Picking a crystal by its band gap from films with (110) faces that contain oxygen

Among 11 films with (110) faces that contain oxygen, which reaches a band gap of 1.658 eV to within 0.200 eV? VASP 6.6.1 calculations with PBEsol, one candidate at a time, will tell.

Previous calculations provide the mean nearest-neighbour distance for each candidate, shown in the table.

```
candidate         crystal structure                   film  mean nearest-neighbour distance (Å)
Li2SiO3(110)                 Cmc2_1                 14.0 Å                               1.7105
RhO2(110)                    rutile                 12.7 Å                               1.9351
Cs2NiO2(110)                 I4/mmm                  9.2 Å                               2.2033
Hf3Sn3S10O2(110)                  –  8 Å, O at the surface                               2.3160
Hf2TiC2O(110)                I4/mmm                  9.1 Å                               2.1419
TiSiO4(110)                    Imm2                 14.6 Å                               1.6583
KTi2AlO6(110)                  Amm2                  4.3 Å                               1.8361
BaO2(110)                    I4/mmm                 10.7 Å                               1.8654
LiInO2(110)                I4_1/amd                  9.2 Å                               2.0051
Y2Si2O7(110)                   C2/m                 10.7 Å                               1.7391
Zr3W2O10(110)                     –  7 Å, W at the surface                               1.9435
```

Among films with (110) faces that contain oxygen, a larger mean nearest-neighbour distance has mostly gone with a smaller band gap in earlier results, and the search uses this.

1. We start with Li2SiO3(110) and obtain 4.393 eV.
2. Above the target. Next is Hf2TiC2O(110), whose mean nearest-neighbour distance is larger at 2.1419 Å, with a result of 0.000 eV.
3. A straight line through the last two results puts the target at a mean nearest-neighbour distance of about 1.9791 Å. Nearest among the rest is LiInO2(110) (2.0051 Å), which gives 1.624 eV.

It meets the target 1.658 eV, and the search ends with this crystal.